The task is to find the biaxial strain in the (0001) plane at which the density of Ag2O (CdI2 type) reaches 9.082 g/cm³, within 0.020 g/cm³. We answer this with PBEsol calculations in VASP. In this workflow the setting can take the values 0, +1.5, +3 and +4.5 % and nothing in between.

A first run at 0 % yields 9.380 g/cm³. So far the result is too high, and stretching a crystal usually lowers its density. The search therefore moves to +1.5 %, on the side that corrects this, and obtains 9.268 g/cm³. From a straight line through the last two points, the target should lie near +4.0 %. The nearest setting we can use is +4.5 %, and it gives 9.074 g/cm³. This meets the target within the tolerance, and the search is complete after three runs.